Calculations with PBEsol in the unnamed code determine the biaxial strain in the (001) plane that brings the mean nearest-neighbour distance of La5Si5I3 (C2/m) to 2.8309 Å within 0.0010 Å. The available settings are limited to -3, -2, -1 and 0 %.

At 0 %: 2.8504 Å. As stretching a crystal usually moves its atoms apart, a value that is too high points to −1 %. That run gives 2.8445 Å. The last two runs, joined by a straight line, put the target near −3.3 %. At −3 %, the closest setting available: 2.8308 Å. The search is complete after three runs, as this result lies within tolerance.

Each run above, listed in sequence:

```
strain (%)  mean nearest-neighbour distance (Å)
0                                        2.8504
−1                                       2.8445
−3                                       2.8308
```